We screened 8 sheets that contain sulfur for an effective electron mass of 0.36 mₑ, within 0.02 mₑ, by calculating one candidate at a time with PBE in CP2K 2026.2. Prior to these calculations, the structures were relaxed with PBE+D3(BJ).

Values of the band gap from earlier calculations were available for all candidates and are given below.

```
candidate           form  band gap (eV)
ZrHf3Se7S   single layer           0.53
Ta2BiPS4O4      2 layers           1.92
WMoS4       single layer           1.80
Hf2SnSe3S3      2 layers           0.39
ZrHf3Se4S4      2 layers           0.57
HfPt2S6         2 layers           1.00
W2SeS3      single layer           1.86
PtSnSe2S2       3 layers           0.59
```

Among sheets that contain sulfur, a larger band gap had mostly gone with a larger effective electron mass in earlier results, and this was used to select the next candidate.

1. We began with W2SeS3, which gave 0.39 mₑ.
2. This result was too high, so a crystal with a smaller band gap was taken next: HfPt2S6, with 1.00 eV, gave 0.91 mₑ.
3. The calculation for HfPt2S6 departed from the rule of thumb and moved the result away from the target, showing that more than the band gap mattered. We continued the search. As the result was too high, Hf2SnSe3S3 followed, with a smaller band gap of 0.39 eV. It gave 0.37 mₑ.

This crystal was therefore identified as the one sought, and the search ended after three runs.